The aim is to find the biaxial strain in the (0001) plane at which NaBeSb (P6_3/mmc) has a band gap of 1.40 eV, within 0.01 eV. The band gap is calculated with G0W0@PBE in ABINIT 10.8.3. The geometries had been relaxed with PBEsol before the present calculations. Only the settings -2.4, -1.6, -0.8 and 0 % are accessible to the calculations.

The search starts at 0 %, which gives 1.46 eV. The first run used the outermost setting and gave a value that is too high. Only settings on one side remain, so the next run uses −0.8 %. It gives 1.40 eV. This is within the tolerance of the target, and the search stops after two runs.